**Setting the lattice parameter a of Ga3InSb4 (Amm2) by varying the pressure**

For Ga3InSb4 (Amm2), the pressure giving a lattice parameter a of 4.3116 Å (within 0.0050 Å) is determined by a series of r2SCAN runs in VASP. No settings other than 0, 1, 2 and 4 GPa were considered in the runs.

A first run at 0 GPa gives 4.4132 Å. So far the value is too high. 1 GPa is tried next, since pressure usually shortens the lattice parameters. It gives 4.3857 Å. The target is estimated at about 3.7 GPa by a straight line through the last two points. A run at 4 GPa, the nearest available setting, gives 4.3127 Å. This result lies within the tolerance, so no further runs are made.